To find a crystal with a mean nearest-neighbour distance of 2.0925 Å (within 0.0200 Å) among 9 crystals of space group Pm-3m that contain boron, I ran SevenNet-l3i5 calculations in SevenNet 0.13.0, one candidate after another. The mean atomic mass of each candidate, which was already available, is shown in the table that follows.

```
candidate,mean atomic mass (u)
LaRh3B,92
ScRh3B,73
NdB6,30
LaB6,29
LuRh3B,99
BaB6,29
MgNi3B,42
YRh3B,82
SrB6,22
```

Within crystals of space group Pm-3m that contain boron, earlier results point to a larger mean nearest-neighbour distance for those with a higher mean atomic mass in most cases, so I used that as a guide. The search began with YRh3B, giving 2.2821 Å. That is too high, so the next candidate had a lower mean atomic mass: MgNi3B, at 42 u. It gave 2.0863 Å. So this is the crystal in question, and the search ended after two runs.